This page records a search for the pressure that brings the volume per atom of GaIn3TeSe3 (P3m1) to 28.64 Å³ (tolerance 0.09 Å³), using PBE+D3(BJ) in VASP. I have 0, 0.5, 1 and 2 GPa to choose from when setting up runs, and nothing in between.

Starting at 0 GPa, I get 29.59 Å³.

The result so far is too high. Since pressure lowers the volume per atom, I moved to 0.5 GPa, which gives 29.05 Å³.

From a linear estimate over the last two runs, the target should be near 0.88 GPa. The nearest setting I can use is 1 GPa: 28.59 Å³.

That is within the tolerance, so the search ends here.